## Search for a given ionisation energy among films that contain oxygen

The aim is to identify, among 11 films that contain oxygen, a crystal whose ionisation energy is 5.0 eV within 0.1 eV. Calculations with PBE+D4 in VASP 6.6.1 are performed on one candidate at a time. Prior to these calculations, the structures were relaxed with PBEsol. The band gaps of the candidates are known from previous calculations and are given below.

```
candidate             crystal structure                   film  band gap (eV)
Na2LiN3O6(010)                     Imm2                 15.4 Å           2.18
CO2(001)                       P4_12_12                  4.2 Å           5.38
Si2N2O(110)                      Cmc2_1                 14.1 Å           3.74
Bi2TeO2(101)                     I4/mmm                 11.4 Å           0.63
In2O3(110)                         C2/m                 12.7 Å           0.99
K3Ca3C3S2O7F3(11-20)                  –  8 Å, S at the surface           3.39
Ga2O3(0001)                        R-3c                  9.0 Å           2.92
SiO2(0001)                       P3_221                  5.5 Å           3.54
CaSO4(110)                        F-43m                  6.0 Å           5.13
KCaCO3F(11-20)                        –  8 Å, O at the surface           3.92
Bi2O3(010)                       P2_1/c                  8.1 Å           2.41
```

In films that contain oxygen, a larger band gap has usually been associated with a higher ionisation energy. This observation, limited to films that contain oxygen, guides the order in which candidates are examined. The first calculation concerns KCaCO3F(11-20) and yields an ionisation energy of 5.7 eV. The value lies above the target. The next candidate is therefore K3Ca3C3S2O7F3(11-20), with a smaller band gap of 3.39 eV, and its calculation yields 5.5 eV. According to a straight line through the two most recent results, the target corresponds to a band gap of about 2.07 eV. The candidate closest to this value is Na2LiN3O6(010), with 2.18 eV, and it produces 5.0 eV. With this value the search is complete, as this crystal meets the requirement.